We wish to identify which of 9 crystals of space group I4/mmm comes within 0.1 eV of a minimum direct gap of 3.8 eV. Each candidate is calculated separately in VASP 6.6.1 with rSCAN.

The table below lists the volume per atom of each candidate, as known from earlier calculations.

| candidate | volume per atom (Å³) |
|---|---|
| Pb5SeS4 | 26.96 |
| MgC2 | 12.13 |
| SrC2 | 19.02 |
| Sc2SeO2 | 14.77 |
| Pb3Te2S | 32.14 |
| Sn4PbTe5 | 32.91 |
| Cd5SeS4 | 20.90 |
| BaC2 | 23.28 |
| Zr2Hf3O10 | 10.74 |

Among crystals of space group I4/mmm, a larger volume per atom has mostly gone together with a smaller minimum direct gap in earlier results. This helps us decide which candidate to try next.

For the first run we choose BaC2, and obtain 2.6 eV. The result lies below the target. We therefore turn to Sc2SeO2, which has a smaller volume per atom of 14.77 Å³, and obtain 2.5 eV. Against our expectation, Sc2SeO2 takes us further from the target. Evidently the volume per atom does not determine the result on its own. Since the value is too low, the next candidate should have a smaller volume per atom. We take Zr2Hf3O10 (10.74 Å³) and find 4.0 eV. From a straight line through the last two results we estimate a volume per atom of about 11.28 Å³. The best match among the remaining crystals is MgC2 (12.13 Å³), for which we find 3.8 eV. Since the value lies within the tolerance, this is the crystal we set out to find. In total the search required four runs.